Search over biaxial strain in the (001) plane for Zr2BrN2Cl (Pmm2): the electronic permittivity should come to 5.724 within 0.006. Calculations: PBE+D3(BJ), VASP 6.6.1. Runs are limited to -0.8, 0, +0.8 and +1.6 %.

First run at 0 %: 5.629. Below target. To find the direction, a second run at +0.8 %: 5.670.

On a straight line through the last two runs, the target falls at about +1.85 %. The run at +1.6 %, closest to that, gives 5.720. That is near enough to 5.724, so the search ends after three runs.